Aim of this series: pick out, from 15 crystals of space group R-3m, a crystal with a formation energy of -2.045 eV/atom within 0.080 eV/atom, calculating one candidate at a time with PBEsol in Quantum ESPRESSO. The table gives the known mean atomic mass of every candidate.

```
candidate    mean atomic mass (u)
Cs4HfSnCl12                  69.7
Ni2Cu2Ir                     87.3
CdPb                        159.8
HfNb                        135.7
KScTe2                       84.8
Sn4As3                       99.9
Al3Rh                        46.0
Pb5TeSe2S2                  138.6
Y2CF                         52.2
Ta2NbW2C5                    88.3
CsInS2                       78.0
PdPt3                       172.9
TaV                         115.9
AlInO2                       43.4
Y2MgB6                       29.7
```

Guide for the choice: in earlier results for crystals of space group R-3m, those with a higher mean atomic mass mostly also had a higher formation energy.

Started with TaV, which gave 0.351 eV/atom.

Too high, so a crystal with a lower mean atomic mass was taken next: AlInO2 (mean atomic mass 43.4 u). It gave -2.042 eV/atom.

That matched the target of -2.045 eV/atom within the tolerance, and the search among crystals stopped here.